Calculations with r2SCAN, carried out in VASP 6.6.1, were used to determine the biaxial strain in the (0001) plane at which the effective hole mass of NaTlO (P6_3mc) equals 1.689 mₑ within 0.006 mₑ. Calculations are available only at the following settings: -0.5, 0, +0.5 and +1 %.

At +1 %, the initial calculation yields 1.748 mₑ.
A value that is too high at the outermost setting leaves only one direction open. This was the outcome of the first run, and the search continued with +0.5 %, which gave 1.706 mₑ.
The direction was correct, but the target was not yet reached. At 0 %, the result is 1.675 mₑ.
Between the adjacent settings 0 % and +0.5 % the result passes 1.689 mₑ, but neither setting gives a value within the tolerance. The best available is 0 %, which gives 1.675 mₑ. Interpolating linearly between the two suggests that the target would be reached near +0.23 %.

A complete list of the runs described above follows, arranged in the order of execution.

| strain (%) | hole mass (mₑ) |
|---|---|
| 1 | 1.748 |
| 0.5 | 1.706 |
| 0 | 1.675 |